The aim was to find the strain along [110] under uniaxial stress at which the transverse strain of AlAgTe2 (I-42d) reached 0.6 %, within 0.1 %. This was answered with PET-OMAD-S calculations in UPET 0.3.1. The set of settings was fixed in advance at -1.6, -0.8, +0.8 and +1.6 %, so runs could be made at these values only.

At +0.8 %, the first run gave −0.3 %. The next setting, −0.8 %, was chosen on the side indicated by the fact that a crystal that is stretched in one direction usually shrinks across it, as the value so far was too low. It gave 0.3 %. The last two runs, joined by a straight line, met the target near −1.60 %. The next run used −1.6 %, as near as was available, and gave 0.6 %. This was close enough to 0.6 %, and the search was closed after three runs.

All runs described above are listed below in the order in which they were made.

```
strain (%)  transverse strain (%)
0.8                          −0.3
−0.8                          0.3
−1.6                          0.6
```